Screening crystals that contain tantalum for a target formation energy

Out of 12 crystals that contain tantalum, I wanted one whose formation energy came to -0.99 eV/atom within 0.10 eV/atom. I ran LDA calculations in VASP, one candidate after another. I started from the volume per atom values that earlier calculations had produced for the candidates:

| candidate | structure | volume per atom (Å³) |
|---|---|---|
| TaCoNiSi | P4mm | 12.056 |
| Ta2N | P-31m | 12.929 |
| TaAlSiGeO8 | I-4m2 | 9.888 |
| HfTa3Si4 | Pmma | 15.612 |
| ScTaSn2O6 | P4/mmm | 12.857 |
| TaN | WC type | 10.505 |
| Ta6SnSb | Pm-3 | 17.788 |
| ZrTaCN | P3m1 | 11.543 |
| TaAlCoIr | P4mm | 13.294 |
| Ti2Ta2PN3 | I4/mmm | 11.089 |
| Ca2TaAlO6 | I4/m | 10.777 |
| LaYTa2O8 | P2 | 12.534 |

I relied on a trend seen in earlier results for crystals that contain tantalum: a larger volume per atom mostly came with a higher formation energy.

1. First I calculated HfTa3Si4. Its formation energy was -0.35 eV/atom.
2. The result was above the target, so the next candidate needed a smaller volume per atom. I chose TaAlCoIr (13.294 Å³), which gave -0.63 eV/atom.
3. From a linear estimate based on the last two results, the target corresponded to a volume per atom of roughly 10.314 Å³. The closest remaining candidate was TaN, at 10.505 Å³, which gave -1.57 eV/atom.
4. A linear estimate from the previous two results put the target at a volume per atom near 12.226 Å³. Next was TaCoNiSi, whose volume per atom of 12.056 Å³ was the closest left, and it came out at -0.35 eV/atom.
5. Joining the last two results with a straight line gave about 11.242 Å³ for the volume per atom needed. I picked Ti2Ta2PN3 (11.089 Å³), the nearest one left, and got -1.27 eV/atom.
6. A straight line through the last two results put the target at a volume per atom of about 11.383 Å³. Of the crystals left, ZrTaCN came nearest (11.543 Å³), and it gave -0.94 eV/atom.

With this crystal inside the tolerance, the search was complete after six runs.